This search looks for the biaxial strain in the (001) plane that brings the mean nearest-neighbour distance of MnCdSe2 (Cm) to 2.525 Å, to within 0.001 Å, using PBEsol calculations in VASP 6.6.1. Runs are available only at the following settings: -1.6, -0.8, 0, +0.8 and +1.6 %.

The search starts at 0 %, where the result is 2.519 Å. The result is too low, and because stretching a crystal usually moves its atoms apart, the search moves to +1.6 %. This run gives 2.531 Å. The last two runs define a straight line that meets the target at about +0.80 %. The nearest possible setting, +0.8 %, yields 2.525 Å. The result matches the target 2.525 Å within the tolerance, so no further runs are needed.